Which of 13 crystals that contain vanadium has a density of 7.881 g/cm³, within 0.300 g/cm³, is examined here with HSE06 in the unnamed code, the density being calculated for one candidate at a time.

Known values of the mean atomic mass for the candidates are collected in the following table.

```
candidate,mean atomic mass (u)
V7Cu (I4/mmm),52.5
HfVF6 (Fm-3m),42.9
Li3VTe4 (P-43m),72.8
ZrVW2N2 (Amm2),89.6
V4C3O (R-3m),32.0
V7Co (I4/mmm),51.9
V5Au (Cmmm),75.3
LaYV2O8 (I-4),38.1
ZrTaV4 (Cm),79.3
Hf3VCo4 (Im-3m),102.8
V3MoN4 (P-6m2),38.1
VSi2 (Fddd),35.7
ZrNb2VN4 (P3m1),48.0
```

Earlier results indicate that, within crystals that contain vanadium, the density mostly rises with the mean atomic mass: those with a higher mean atomic mass have a higher density. The search was directed on this basis.

1. The search is begun with V4C3O, giving 6.024 g/cm³.
2. This result is too low, so a crystal with a higher mean atomic mass is taken next: ZrNb2VN4, with a mean atomic mass of 48.0 u. It gives 7.778 g/cm³.

The target of 7.881 g/cm³ is reached within the tolerance, and the search was completed after two runs with this crystal.